Effective hole mass across crystals of four elements: looking for a match

Target: an effective hole mass of 0.9 mₑ, within 0.1 mₑ, among 8 crystals of four elements. Calculations are LDA in CP2K, one candidate per run. I used structures relaxed beforehand with rev-vdW-DF2.

Here is the band gap of each candidate, as known from earlier work:

```json
[
  {"candidate": "YAlB2N4", "structure": "P3m1", "band gap (eV)": 0.458},
  {"candidate": "Y2GaBN4", "structure": "Pmm2", "band gap (eV)": 0.382},
  {"candidate": "Ge8TeSe4S3", "structure": "Pm", "band gap (eV)": 0.641},
  {"candidate": "Ge8Te4Se3S", "structure": "Pm", "band gap (eV)": 0.310},
  {"candidate": "GeSb2Te2S2", "structure": "R3m", "band gap (eV)": 0.467},
  {"candidate": "MgGeSn4O6", "structure": "P4mm", "band gap (eV)": 0.710},
  {"candidate": "ScGe2SbS5", "structure": "P3m1", "band gap (eV)": 0.711},
  {"candidate": "Al2GaBN4", "structure": "Pmm2", "band gap (eV)": 1.797}
]
```

For crystals of four elements, earlier results suggest that when the band gap is larger, the effective hole mass is mostly larger as well. That guides my next pick.

The first candidate is MgGeSn4O6, and its effective hole mass comes out as 1.7 mₑ.

The result is above the target, so I picked Ge8Te4Se3S, with a smaller band gap of 0.310 eV. Result: 0.3 mₑ.

By a straight line through the last two points, the target lies at a band gap of about 0.481 eV. Of the candidates left, GeSb2Te2S2 is closest with 0.467 eV. It gives 0.4 mₑ.

Too low. I moved to Ge8TeSe4S3, whose band gap is larger (0.641 eV), and got 0.5 mₑ.

Stopping the search. By the guiding rule and what I have computed, the band gap of the crystal I am after should sit between 0.641 eV and 0.710 eV. None of the remaining candidates lies there. Closest so far: Ge8TeSe4S3, at 0.5 mₑ.